It is to be found which of 12 crystals that contain selenium reaches a minimum direct gap of 2.043 eV to within 0.100 eV. For this, PBE0@PBE calculations in GPAW 26.7.0 are run on one candidate at a time. All calculations were performed on structures previously relaxed with PBE.

For all candidates, the mean atomic mass is known in advance. The values are given in the following table.

```
candidate         mean atomic mass (u)
Al2Se3 (Cc)                         58
Cd2HgSeS2 (P3m1)                    95
BeCd2SeS2 (P3m1)                    63
MgSe (P6_3mc)                       52
In2Se3 (Cc)                         93
Mg2Se3C2O3 (C2)                     36
Zn4Te2SeS (Pm)                      78
Cd5Te2Se3 (Imm2)                   105
HfSe2 (I-42d)                      112
HgPb2Se3 (P-3m1)                   142
Zn8Te3Se3S2 (Pm)                    75
CsAlTeSe (Fmmm)                     92
```

Among crystals that contain selenium, a higher mean atomic mass has mostly been found together with a smaller minimum direct gap in earlier results. The choice of the next candidate is guided by this.

1. A first calculation was made for Mg2Se3C2O3, giving 4.269 eV.
2. That is too high, so the next candidate should have a higher mean atomic mass: Cd2HgSeS2, with a mean atomic mass of 95 u. It gives 1.604 eV.
3. Since the result was too low, Zn4Te2SeS was chosen next for its lower mean atomic mass of 78 u. A value of 1.894 eV was obtained.
4. The value is too low. The search moves to a lower mean atomic mass. For BeCd2SeS2, with 63 u, the result is 2.568 eV.
5. A straight line through the last two results puts the target at a mean atomic mass of about 75 u. Of the remaining candidates, Zn8Te3Se3S2 comes nearest (75 u), and it gave 2.038 eV.

The result matches the target, 2.043 eV, and this crystal is accepted. The search is completed after five runs.